Controlling the volume per atom of Sr3MgPtO6 (R-3c) by strain along [1-100] under uniaxial stress

For Sr3MgPtO6 (R-3c), we seek the strain along [1-100] under uniaxial stress at which the volume per atom comes to 12.96 Å³ within 0.01 Å³, using LDA calculations in VASP. Calculations are available only at -1.6, -0.8, 0, +0.8 and +1.6 %, so the answer must be chosen from these settings.

The first run, at 0 %, gives 12.98 Å³. The value so far is too high. Since stretching a crystal usually gives it more volume, the next run uses −0.8 %, which gives 12.93 Å³. No available setting meets the target. The results for −0.8 % and 0 %, which are neighbouring settings, bracket 12.96 Å³, but neither lies within the tolerance. The closer is 0 %, with 12.98 Å³, and a straight line between the two results reaches 12.96 Å³ at about −0.32 %.